To find the biaxial strain in the (001) plane at which CdF2 (fluorite) has a minimum optical phonon frequency of 207 cm⁻¹ (within 2 cm⁻¹), I ran PBEsol calculations in GPAW 26.7.0. Runs are restricted to the following settings: 0, +0.75, +1.5 and +2.25 %.

The first run is at 0 % and gives 218 cm⁻¹. The first result, taken at the outermost setting, exceeded the target. The search can only move one way from there, so +0.75 % followed, giving 210 cm⁻¹. Still short of the target, though moving the right way. A run further on at +1.5 % gives 202 cm⁻¹. Neither +0.75 % nor +1.5 % gets within the tolerance of the target value 207 cm⁻¹, although the target lies between their results and no setting lies between them. +0.75 % is nearer, at 210 cm⁻¹. Linear interpolation between the two gives about +1.03 %.

All runs mentioned so far are collected below in the order they were run.

\begin{tabular}{lr}
\hline
strain (\%) & min. optical phonon at Γ (cm⁻¹) \\
\hline
0 & 218 \\
0.75 & 210 \\
1.5 & 202 \\
\hline
\end{tabular}